# Adjusting share of Ge replaced by C to reach a target lattice parameter a for Si3Ge3N8 (Pm)

r2SCAN calculations in VASP are used to find the share of Ge replaced by C at which Si3Ge3N8 (Pm) has a lattice parameter a of 6.9619 Å, to within 0.0400 Å. Runs are limited to 0, 33.3, 66.7 and 100 %.

Starting at 0 %, the result is 7.8100 Å. With the first run at one end of the range and its value too high, there is only one direction left to search. 66.7 % comes next and yields 7.3062 Å. Right direction, not far enough. Next at 100 %: 6.9645 Å. This is within the tolerance, so the search ends.

The full set of runs follows, in order of execution.

| share replaced (%) | a (Å) |
|---|---|
| 0 | 7.8100 |
| 66.7 | 7.3062 |
| 100 | 6.9645 |